### Search over biaxial strain in the (0001) plane for the target volume per atom of Os (hcp)

Runs with SevenNet-0 in SevenNet determine at which biaxial strain in the (0001) plane the volume per atom of Os (hcp) equals 14.309 Å³, within 0.003 Å³. Only the settings -1.6, -0.8, 0, +0.8 and +1.6 % are available for runs.

We start at 0 % and obtain 14.364 Å³. Because stretching a crystal usually gives it more volume, a result that is too high points to -1.6 % as the next setting. That run gives 14.301 Å³.

Since the runs at -1.6 % and 0 % bracket the target, we try -0.8 % in between and obtain 14.314 Å³. Between -1.6 % and -0.8 % there is no further setting, and the target of 14.309 Å³ sits between their results. Neither is within the tolerance. The search reports -0.8 % as the closest, at 14.314 Å³, and estimates by a straight line that the target lies near -1.11 %.

The runs described above appear below in the order in which they were carried out.

| strain (%) | volume per atom (Å³) |
|---|---|
| 0 | 14.364 |
| -1.6 | 14.301 |
| -0.8 | 14.314 |